# Which of the crystals that contain oxygen has the wanted band gap

Which of 13 crystals that contain oxygen has a band gap of 0.87 eV, within 0.20 eV? The band gap is calculated with vdW-DF-cx in VASP 6.6.1, one candidate at a time. All calculations start from structures relaxed with r2SCAN.

Below, the known mean atomic mass is given for each candidate.

\begin{tabular}{lr}
\hline
candidate & mean atomic mass (u) \\
\hline
FePbO2 (Cmcm) & 74 \\
Au3SbO4 (P-43n) & 97 \\
WMoO6 (Cmm2) & 47 \\
TaNbO5 (I4mm) & 51 \\
LaYAl2O6 (Imm2) & 38 \\
SiGe3O8 (Pmmm) & 31 \\
SrTa2PbO6 (P4/mmm) & 75 \\
CrBiO3 (R3c) & 62 \\
LaYAl2O6 (R32) & 38 \\
Sr2PdO3 (Immm) & 55 \\
TaNbAl2O8 (Cm) & 38 \\
Sr3HfTiO7 (I4mm) & 50 \\
Ir3WO8 (Immm) & 74 \\
\hline
\end{tabular}

Earlier results for crystals that contain oxygen show that those with a higher mean atomic mass mostly have a smaller band gap, and this guides the choice.

First, Sr2PdO3 is calculated, giving 0.18 eV.

Too low. Next comes Sr3HfTiO7, whose mean atomic mass is lower at 50 u, and it gives 1.85 eV.

From a linear estimate through the last two results, the target lies near a mean atomic mass of 53 u. The closest remaining candidate is TaNbO5, at 51 u, giving 1.31 eV.

Across three runs, the search did not find the wanted crystal. Going by the results and the guiding rule, its mean atomic mass ought to be between 51 u and 55 u. None of the untried candidates is in that range. The closest result came from TaNbO5, at 1.31 eV.